Searching crystals that contain oxygen for a chosen band gap

We look for the crystal among 8 crystals that contain oxygen whose band gap is 2.696 eV, within 0.040 eV, and calculate the band gap of one candidate at a time with RPBE+U in the unnamed code. Earlier calculations supply the volume per atom for all candidates, and the table below lists them.

| candidate | structure | volume per atom (Å³) |
|---|---|---|
| SrCaTi2O6 | Cmmm | 12.28 |
| SiGeO4 | Cmmm | 9.07 |
| TiSiO4 | Cmmm | 9.61 |
| TiZn2SnO6 | C2/m | 13.02 |
| ZrTiZn2O6 | C2/m | 13.25 |
| HfSiO4 | Cmmm | 10.63 |
| SnSiO4 | Cmmm | 10.42 |
| HfTiZn2O6 | C2/m | 13.16 |

The choice follows a trend from earlier results for crystals that contain oxygen: those with a larger volume per atom mostly have a larger band gap.

For the first candidate, HfSiO4, the calculation gives 1.855 eV. To raise the result, the next candidate is ZrTiZn2O6, whose volume per atom of 13.25 Å³ is larger. It gives 2.692 eV. This meets the target of 2.696 eV, so this crystal is the one sought.